**Al3GaO6 (R3): setting the volume per atom by biaxial strain in the (0001) plane**

Goal: find the biaxial strain in the (0001) plane at which Al3GaO6 (R3) has a volume per atom of 9.115 Å³ within 0.020 Å³, using MACE-MPA-0 calculations in MACE. Runs are possible only at -1.5, -0.75, 0, +0.75 and +1.5 %.

At -1.5 %, the first run gives 8.841 Å³. It is known that stretching a crystal usually gives it more volume. With the current value too low, that points to -0.75 %, and the run there gives 8.936 Å³. From the last two results, a straight line suggests roughly +0.66 %. The nearest choice is +0.75 %, which gives 9.127 Å³. The target of 9.115 Å³ is met within the tolerance, and the search is complete after three runs.